The aim is to identify one of 12 crystals that contain vanadium with a maximum atomic spin moment of 0.60 μB, accurate to 0.08 μB, and PBE+D3(BJ) calculations in VASP are carried out candidate by candidate. For each of the candidates, the mean nearest-neighbour distance has already been calculated in earlier work, and these values are collected in the table below.

| candidate | structure | mean nearest-neighbour distance (Å) |
|---|---|---|
| VSnSe3S | Cm | 2.46 |
| VReS4 | P-3m1 | 2.36 |
| VWSe3S | P3m1 | 2.46 |
| VAlSe2S2 | Pm | 2.37 |
| NbVO4 | P-6m2 | 2.02 |
| V2Pt3Se9S | P3m1 | 2.50 |
| ZrVSe2S2 | Pm | 2.46 |
| VMn2SbTe5 | P3m1 | 2.82 |
| VInAs2Cl2 | Amm2 | 2.47 |
| TiVSeS3 | P3m1 | 2.40 |
| VCl2 | CdI2 type | 2.47 |
| TiVMo2S8 | P-6m2 | 2.39 |

Earlier results for crystals that contain vanadium point to a common trend: where the mean nearest-neighbour distance is larger, the maximum atomic spin moment is mostly larger as well. This relation guided the choice of candidates.

The first candidate is VMn2SbTe5, whose maximum atomic spin moment comes out as 4.08 μB. Because the last value is too high, VReS4 is chosen next for its smaller mean nearest-neighbour distance of 2.36 Å, yielding 0.53 μB. As this result meets the target within the tolerance, this crystal is the one being looked for, and the search was complete after two runs.